Which of 12 crystals that contain potassium reaches a transverse speed of sound of 3.2 km/s, within 0.1 km/s? MACE-MPA-0 calculations in MACE test one candidate at a time.

The table gives the known mean atomic mass for every candidate.

| candidate | structure | mean atomic mass (u) |
|---|---|---|
| KSn2BiO6 | P4/mmm | 58 |
| KSrNbPO6 | F-43m | 35 |
| KLaSn2O6 | P4/mmm | 51 |
| KLaRu2O6 | P4/mmm | 48 |
| KLaSn2O6 | Fm-3m | 51 |
| KLiTa2S6 | Cmmm | 60 |
| KDyTe2 | R-3m | 114 |
| K3TaNb2O9 | Cm | 42 |
| K2ZrRuO6 | Fm-3m | 37 |
| Rb3K3Bi2 | P-6m2 | 99 |
| KFeNiAs2 | I-4m2 | 61 |
| KHf2BiO6 | P4/mmm | 70 |

Earlier results for crystals that contain potassium show that a higher mean atomic mass mostly goes with a lower transverse speed of sound, which guides the choice.

First up is KLaSn2O6 (P4/mmm), at 3.7 km/s. This is too high. The next candidate should have a higher mean atomic mass. KFeNiAs2, at 61 u, gives 2.0 km/s. Since the result falls short of the target, the next candidate is chosen with a lower mean atomic mass. This is KSn2BiO6, with a mean atomic mass of 58 u, and its calculation yields 3.2 km/s. This crystal is the one the search was looking for.